**Selection from films that contain oxygen on the basis of ionisation energy**

For a set of 15 films that contain oxygen, a candidate with an ionisation energy of 8.017 eV, within 0.200 eV, was sought. The calculations were performed with VASP and PBEsol, one candidate at a time.

For each candidate, the mean nearest-neighbour distance obtained in earlier calculations is summarized in the table below.

```
candidate       crystal structure                     film  mean nearest-neighbour distance (Å)
MgGeO3(100)                  C2/m                   12.4 Å                                1.812
HfSO(001)                   P2_13                    5.7 Å                                2.092
MgZn2CdO4(010)                 Cm                    6.7 Å                                1.938
CoAgO2(11-20)                R-3m                    5.7 Å                                1.891
CaMoO4(001)                I4_1/a                    8.5 Å                                1.874
Y2HfO5(001)                  Cmcm                   16.1 Å                                2.088
ZrHfO4(010)                P2_1/c                    4.8 Å                                1.959
Mg2ZnO3(010)                 Immm                    4.2 Å                                2.103
ZnCdO2(010)                Pmc2_1                   18.0 Å                                2.011
AlGa2InO6(100)                  –  12 Å, In at the surface                                1.866
In2O3(100)                   C2/m                    5.8 Å                                2.091
BaO(001)                rock salt                    8.4 Å                                2.684
K2HgO2(100)                I4/mmm                    7.8 Å                                2.176
AlAuO2(11-20)                R-3m                    5.8 Å                                1.874
Zn3Se2O(110)                    –   12 Å, O at the surface                                2.207
```

Earlier results for films that contain oxygen show that those with a larger mean nearest-neighbour distance mostly have a lower ionisation energy. This trend was used to guide the choice of candidates.

The first candidate was K2HgO2(100), for which an ionisation energy of 2.851 eV was obtained. This result is too low, so a crystal with a smaller mean nearest-neighbour distance was chosen next: AlGa2InO6(100), whose mean nearest-neighbour distance is 1.866 Å. It gave 6.640 eV. As the value was too low, MgGeO3(100) was taken next because of its smaller mean nearest-neighbour distance of 1.812 Å. A value of 7.912 eV was obtained. This crystal matches the target of 8.017 eV within the tolerance and was accordingly taken as the result of the search.